Here's a search through 11 crystals that contain sulfur for a minimum direct gap of 2.1 eV (tolerance 0.1 eV). Each minimum direct gap is a PBEsol+D3(BJ) calculation in GPAW, done one candidate at a time. Here are the candidates with their known mean atomic mass:

```
candidate         mean atomic mass (u)
ZnCdSeS (Pmm2)                      72
Ga2Au2TeS3 (C2)                     95
Al4TeSe2S (P3m1)                    53
Zn4SeS3 (P-43m)                     55
Li2S (P6_3/mmc)                     15
KLaS2 (R-3m)                        61
Ga8Se5S3 (P3m1)                     66
CdHgS2 (P-4m2)                      94
ZnGa2S4 (P-42m)                     48
MgHgS2 (P-4m2)                      72
MgCdSeS (Pmm2)                      62
```

Looking at earlier results for crystals that contain sulfur, those with a higher mean atomic mass tend to have a smaller minimum direct gap. I used that to pick candidates.

Li2S comes first, at 3.5 eV.

Since the result is above the target, I picked a crystal with a higher mean atomic mass, ZnGa2S4 with 48 u, and got 2.1 eV.

This one meets the target of 2.1 eV, so the search ends here after two runs.